### Exercise: screening crystals that contain niobium for a target minimum direct gap

There are 11 candidates, all of them crystals that contain niobium. We want one with a minimum direct gap of 1.336 eV, accurate to 0.070 eV. The calculations use PBE, run in FLEUR. All crystal structures had been optimized with PBEsol before the calculations.

The mean atomic mass of each candidate is already known. It is listed below.

| candidate | structure | mean atomic mass (u) |
|---|---|---|
| KNbO3 | cubic perovskite | 36 |
| LuNbPb2O6 | Fm-3m | 78 |
| Li2TaNbO6 | R3 | 38 |
| Na2TaNbO6 | Fm-3m | 42 |
| NbCoSn | half-Heusler | 90 |
| LaNbO4 | P-4m2 | 49 |
| YNbGe2O8 | I-4 | 38 |
| LiNbO2 | P6_3/mmc | 33 |
| LiNbO3 | R-3c | 30 |
| NaLiNb2O6 | R3 | 31 |
| ScNbPb2O6 | P4/mmm | 65 |

Among crystals that contain niobium, a higher mean atomic mass mostly goes with a smaller minimum direct gap. This is known from earlier results. It helps us choose the next candidate.

A first calculation for KNbO3 yields a minimum direct gap of 2.234 eV. That value is too high. A higher mean atomic mass should help, so we try ScNbPb2O6 (65 u). The result is 1.438 eV. This is too high. So we choose a crystal with a higher mean atomic mass: LuNbPb2O6, with 78 u. It gives 2.443 eV. With LuNbPb2O6, the search took a step backwards. The mean atomic mass is evidently not the only influence. We keep searching. We are above the target. We therefore move to a higher mean atomic mass. The candidate NbCoSn has 90 u and gives 1.316 eV. The crystal NbCoSn satisfies the target of 1.336 eV with 1.316 eV. The search used four runs.